## Minimum optical phonon frequency among crystals of space group P3m1

Our aim was to find a candidate among 15 crystals of space group P3m1 with a minimum optical phonon frequency within 4.00 cm⁻¹ of 45.57 cm⁻¹. The calculations were done one crystal at a time in the unnamed code with PBEsol. For each candidate, the volume per atom is known from previous calculations:

```json
[
  {"candidate": "InAuPtSn", "volume per atom (Å³)": 20.985},
  {"candidate": "Zn5HgSe2S4", "volume per atom (Å³)": 21.185},
  {"candidate": "Cd5HgTe4Se2", "volume per atom (Å³)": 32.168},
  {"candidate": "SnC7", "volume per atom (Å³)": 7.808},
  {"candidate": "AlB2N3", "volume per atom (Å³)": 7.380},
  {"candidate": "YGa2InN4", "volume per atom (Å³)": 13.960},
  {"candidate": "ZrHf2WN4", "volume per atom (Å³)": 11.083},
  {"candidate": "AlIn5As2P4", "volume per atom (Å³)": 25.685},
  {"candidate": "Zn3Te2Se", "volume per atom (Å³)": 26.029},
  {"candidate": "HfWMoC3", "volume per atom (Å³)": 10.771},
  {"candidate": "Ga4SbAs2P", "volume per atom (Å³)": 23.397},
  {"candidate": "Al5GaAs3N3", "volume per atom (Å³)": 15.874},
  {"candidate": "In2PN", "volume per atom (Å³)": 20.120},
  {"candidate": "Al2InBiAs2", "volume per atom (Å³)": 27.229},
  {"candidate": "KLaZnH6", "volume per atom (Å³)": 10.794}
]
```

To pick candidates, we used a trend from earlier results for crystals of space group P3m1. There, a larger volume per atom mostly comes with a lower minimum optical phonon frequency.

The first candidate is ZrHf2WN4, and its minimum optical phonon frequency comes out as 66.00 cm⁻¹.

The value is above the target, so we picked Al5GaAs3N3, which has a larger volume per atom (15.874 Å³). Its result is 42.81 cm⁻¹.

This matches 45.57 cm⁻¹ within the tolerance, so the search is over.